Aim: the pressure that brings the minimum direct gap of AlHO2 (Pmn2_1) to 6.976 eV, within 0.030 eV. Method: SCAN in VASP 6.6.1. The set of settings I can compute is fixed to 0, 2.5, 5 and 10 GPa, and no other setting can be checked.

The first run, at 10 GPa, gives 7.566 eV. The first run, at the extreme end of the available settings, gave a result that was too high, so only the settings on one side of it remain. I continue with 5 GPa, which gives 7.284 eV. A straight line through the last two runs reaches the target at about -0.5 GPa. The nearest available setting is 0 GPa, which gives 6.974 eV. This is close enough to 6.976 eV, so no further run is needed.